**Exercise: setting the mean nearest-neighbour distance of ZnSnO3 (C2/m) by changing the pressure**

Here the task is to tune the pressure until the mean nearest-neighbour distance of ZnSnO3 (C2/m) is 1.946 Å, within 0.001 Å. The runs are done with PET-MAD-S 1.6 in UPET 0.3.1. The available runs cover 0, 1.5, 3 and 6 GPa, and no other settings.

Our first run is at 0 GPa. The result is 1.958 Å.
So far the value is too high. Since pressure usually brings the atoms closer together, the next run uses 3 GPa, which gives 1.946 Å.
We are within the tolerance now, so the search stops here after two runs.